For Si3Ge4Sn2C (P3m1), the pressure was sought at which the calculated lattice parameter a equals 3.9197 Å within 0.0080 Å. All runs used PBE in CP2K 2026.2. Only the settings 0, 2, 4 and 8 GPa were accessible in the calculations.

The first run, at 0 GPa, gives 3.9619 Å. Given that pressure usually shortens the lattice parameters, and that the value so far is too high, the next setting is 2 GPa. It gives 3.9172 Å. The result meets the target of 3.9197 Å within the tolerance, which ends the search.